# Finding the biaxial strain in the (100) plane that gives SrZrAl6O12 (C2) its target minimum direct gap

The question for SrZrAl6O12 (C2) is at which biaxial strain in the (100) plane its minimum direct gap reaches 3.557 eV, within 0.020 eV. We are answering it with PBE calculations in SIESTA 5.4.2. Only -3, -2, -1 and 0 % are open to us as settings for the runs.

The first run, at 0 %, gives 3.217 eV. A value that is too low from the very end of the range narrows things down to one side. Our next run therefore used −1 %, and it returned 3.353 eV. We are heading the right way and need to go further, so the next run is at −2 %. It comes out at 3.474 eV. Following a straight line through the last two runs, the target should be near −2.7 %. At −3 %, the nearest setting available, we get 3.563 eV. That is within the tolerance, so the search ends here after four runs.